Searching among crystals with the Heusler structure for a target Young's modulus

To find a crystal with a Young's modulus of 56.4 GPa, within 5.0 GPa, among 11 crystals with the Heusler structure, the candidates are calculated successively with r2SCAN in GPAW. Earlier calculations provide the mean nearest-neighbour distance for every candidate, as given in the following table.

```
candidate  mean nearest-neighbour distance (Å)
CsNa2Sb                                  3.495
Ca2LiTl                                  3.329
LiGa2Co                                  2.522
LiMgPd2                                  2.660
LiPd2Si                                  2.565
LiTaRu2                                  2.636
MnGaCo2                                  2.465
Hf2CoPd                                  2.815
LiInAg2                                  2.846
LiPd2Ge                                  2.614
LiPd2Sn                                  2.731
```

The choice is guided by a trend in earlier results for crystals with the Heusler structure: those with a larger mean nearest-neighbour distance mostly show a lower Young's modulus.

The first calculation, for LiPd2Sn, gives a Young's modulus of 72.2 GPa. Since the value exceeds the target, the next candidate should have a larger mean nearest-neighbour distance. The choice falls on Hf2CoPd (2.815 Å), which gives 136.3 GPa. The result for Hf2CoPd has moved away from the target, contrary to the rule of thumb, which indicates that the mean nearest-neighbour distance is not the only factor involved. The search nonetheless continues. Since the value exceeds the target, the next candidate should have a larger mean nearest-neighbour distance. The choice falls on Ca2LiTl (3.329 Å), which gives 53.3 GPa. With this value, the crystal meets the target of 56.4 GPa and the search is complete after three runs.